The aim here is to find, among 10 crystals of two elements, one with a minimum direct gap of 4.571 eV to within 0.200 eV. Each candidate is calculated in turn using HSE06 in VASP. All calculations start from structures that had already been relaxed with PBE. We already know the mean atomic mass of each candidate, collected in the table below.

| candidate | structure | mean atomic mass (u) |
|---|---|---|
| B2Te5 | I4/m | 94.2 |
| MgS | wurtzite | 28.2 |
| CaS | rock salt | 36.1 |
| BeSe | zinc blende | 44.0 |
| MgO | Pm-3n | 20.2 |
| SnO2 | R32 | 50.2 |
| PtS | P4_2/mmc | 113.6 |
| InF3 | R-3c | 43.0 |
| LiCl | rock salt | 21.2 |
| Mg2Si | antifluorite | 25.6 |

For crystals of two elements, a higher mean atomic mass has mostly gone along with a smaller minimum direct gap in earlier results. That trend guides which candidate to try.

The search opens with LiCl, and its minimum direct gap is 7.693 eV. That is too high, so we turn to a crystal with a higher mean atomic mass: B2Te5, whose mean atomic mass is 94.2 u. It gives 1.677 eV. A linear estimate from the last two results points to a mean atomic mass near 59.1 u. The nearest remaining candidate is SnO2, at 50.2 u, which yields 3.720 eV. A linear estimate through the two most recent results gives a mean atomic mass of about 31.9 u. Of the candidates still available, MgS lies nearest at 28.2 u, and its result is 4.451 eV. So this crystal is the one sought, found in four runs.